### Setting the volume per atom of Zr2HfSiC4 (P3m1) by variation of pressure

Calculations (PBEsol, GPAW) are used to find at which pressure the volume per atom of Zr2HfSiC4 (P3m1) equals 13.734 Å³, to within 0.040 Å³. The available settings are limited to 0, 2.5, 5 and 10 GPa.

Run 1, at 0 GPa: 14.552 Å³.

The value so far is too high. Since pressure lowers the volume per atom, the next setting was taken on the side this indicates: 2.5 GPa, which gave 14.329 Å³.

By a straight line through the two latest results, the target lies at about 9.2 GPa. The run at 10 GPa, nearest to it, gives 13.746 Å³.

This falls within the tolerance, so no further settings were tried.